### Finding a crystal with a given electron affinity among films with (100) faces

Aim of this series: pick out, from 9 films with (100) faces, a crystal with an electron affinity of 2.2 eV within 0.1 eV, calculating one candidate at a time with PBE in the unnamed plane-wave code. The band gap of each candidate was already known from earlier calculations:

```
candidate      crystal structure                   film  band gap (eV)
ZnSnN2(100)               Pca2_1                  5.9 Å            0.5
Ga3As2P(100)                Imm2                  6.0 Å            0.4
In5AsP4(100)                Imm2                  8.5 Å            1.1
BaZrO3(100)               I4/mcm                  9.0 Å            3.6
PbSbClO2(100)               Cmcm                  8.5 Å            1.4
ZnCd4Te5(100)               Imm2                  4.6 Å            2.0
Si2SO3(100)                    –  8 Å, S at the surface            0.7
Si3Ge(100)                    C2        6.7 Å, H-capped            0.6
Sc3Al2N5(100)               C2/m                 13.9 Å            1.0
```

For films with (100) faces, earlier results showed band gap and electron affinity moving in opposite directions: where the band gap was larger, the electron affinity was mostly smaller. The candidates were chosen accordingly.

First candidate: ZnCd4Te5(100). Its electron affinity came out as 3.4 eV.

The last result was above the target. Next was BaZrO3(100), chosen for its larger band gap of 3.6 eV, and it gave 2.2 eV.

Its result lay within the tolerance, so this was the crystal looked for. The search ended after two runs.